Matching the lattice parameter c of TaSi3C4 (P3m1) to a goal through the share of Ta replaced by Nb

At what share of Ta replaced by Nb does the lattice parameter c of TaSi3C4 (P3m1) come to 10.931 Å, within 0.008 Å? Calculations with GFN1-xTB in tblite answer this. The available settings are limited to 0, 33.3, 66.7 and 100 %.

We start at 0 % and get 11.088 Å. The value from the first run, made at one end of the range of settings, is too high. The remaining candidates all lie on one side of it. Taking 66.7 % next, we get 10.987 Å. The change helped but fell short, so we continue in the same direction to 100 %, which yields 10.931 Å. This lies within the tolerance around the target of 10.931 Å, and the search stops after three runs.